Which of the crystals that contain bromine has the wanted maximum zone-centre phonon frequency without LO shift

Here are 15 crystals that contain bromine. We want one whose maximum zone-centre phonon frequency without LO shift comes to 205.8 cm⁻¹, within 9.0 cm⁻¹. Candidates are calculated one after another with PBEsol in VASP.

The mean nearest-neighbour distance of every candidate is known from previous calculations. Here they are.

| candidate | mean nearest-neighbour distance (Å) |
|---|---|
| Sr4GeBr4 (P-43m) | 3.05 |
| K2OsBr6 (Fm-3m) | 2.73 |
| MgSnPbBr6 (P312) | 2.76 |
| CsNaPb2Br6 (P4/mmm) | 3.16 |
| LiCrPBr (P3m1) | 2.51 |
| KAgBr2 (P-3m1) | 2.96 |
| K4Br3Cl (Im-3m) | 3.37 |
| Au4BrN (P-43m) | 2.06 |
| TlPbBrCl2 (Pmma) | 2.94 |
| CsCdBr3 (P6_3/mmc) | 2.98 |
| LiBr (wurtzite) | 2.51 |
| CsGeBrCl2 (P4/mmm) | 2.85 |
| Cs2AgBiBr6 (Fm-3m) | 3.00 |
| Li2IBr (R3m) | 2.57 |
| K2BrCl (C2/m) | 3.17 |

In earlier results for crystals that contain bromine, those with a larger mean nearest-neighbour distance mostly had a lower maximum zone-centre phonon frequency without LO shift. This rule shapes which candidate comes next. The search opens with LiCrPBr. Its maximum zone-centre phonon frequency without LO shift is 361.6 cm⁻¹. This is above the target. A candidate with a larger mean nearest-neighbour distance should help, and CsGeBrCl2 has one, at 2.85 Å. Its result is 101.3 cm⁻¹. A linear estimate from the last two results points to a mean nearest-neighbour distance near 2.71 Å. The closest remaining candidate is K2OsBr6, with 2.73 Å. Its result is 226.2 cm⁻¹. By a linear estimate, the target sits at a mean nearest-neighbour distance of about 2.75 Å. The best match left is MgSnPbBr6, whose mean nearest-neighbour distance is 2.76 Å. The calculation gives 202.6 cm⁻¹. This crystal is the one the search was looking for.